One candidate at a time, the lattice parameter a of 11 crystals of space group I-4 that contain selenium is calculated with LDA in CP2K 2026.2 until one lies within 0.020 Å of 5.839 Å.

Already known for all candidates, the mean atomic mass is listed below.

```
candidate	mean atomic mass (u)
ZnGa2Se4	74
In2CuAgSe4	90
ZnAlGaSe4	68
MgAlGaSe4	62
GaInCu2Se4	78
MgAg2GeSe4	79
ZrSnSe4	88
CuAgHgSnSe4	101
YInAg2Se4	92
AlGaCu2Se4	67
GaAg2BSe4	77
```

The choice draws on earlier results for crystals of space group I-4 that contain selenium: those with a higher mean atomic mass mostly show a larger lattice parameter a.

A first calculation, for ZrSnSe4, yields a lattice parameter a of 5.640 Å. The value lies below the target, so the search turns to a higher mean atomic mass and takes CuAgHgSnSe4, at 101 u. This gives 5.900 Å. This is too high, so a crystal with a lower mean atomic mass is next: YInAg2Se4, with 92 u. It gives 5.982 Å. The result for YInAg2Se4 moved away from the target, against the rule of thumb, so the mean atomic mass is not all that counts. The search continues. With the result too high, In2CuAgSe4 is chosen for its lower mean atomic mass of 90 u. It yields 5.850 Å. With this result, the crystal sought has been found.